At which biaxial strain in the (001) plane does the mean nearest-neighbour distance of LaAlO3 (cubic perovskite) reach 2.0743 Å, within 0.0004 Å? Calculations with PBE in SIESTA answer the question. Calculations are available only at 0, +0.8, +1.6 and +2.4 %.

The calculation at 0 %, the first in the series, gives 2.0692 Å. The value found up to this point is too low. Stretching a crystal usually moves its atoms apart, so the search moves to +1.6 %, where the result is 2.0742 Å. That is close enough to the target of 2.0743 Å, and the search stops here.